Among 14 crystals that contain nitrogen, we seek one whose band gap is 6.3 eV, to within 0.2 eV. Each candidate is calculated in turn with HSEsol, using VASP. The structures on which these results rest had been relaxed with PBEsol beforehand.

The table below gives the mean atomic mass of every candidate, which is known beforehand.

```
candidate  structure  mean atomic mass (u)
YSc2In3N6       P3m1                  50.6
MnCN2          P-6m2                  23.7
ScAlIn2N4         Pm                  44.7
HfTi7N8         P2/m                  39.1
LiSi2N3       Cmc2_1                  17.5
Sc3In2N5        R-3m                  43.5
ScGaN2         P-4m2                  35.7
Si5GeN8        F-43m                  23.2
NbN        rock salt                  53.5
Al3AsPN         P3m1                  33.5
SiGeN2O         P2_1                  28.9
GaInN2           R3m                  53.1
ScInN2          P3m1                  46.9
Ga3AsPN         P3m1                  54.8
```

Since earlier results for crystals that contain nitrogen show that a higher mean atomic mass mostly accompanies a smaller band gap, we let the mean atomic mass guide the choice.

The first calculation, for ScGaN2, yields a band gap of 3.1 eV.

The result falls short of the target. We therefore turn to LiSi2N3, whose mean atomic mass is lower at 17.5 u, and obtain 6.4 eV.

This crystal is therefore the one sought, and the search ends here.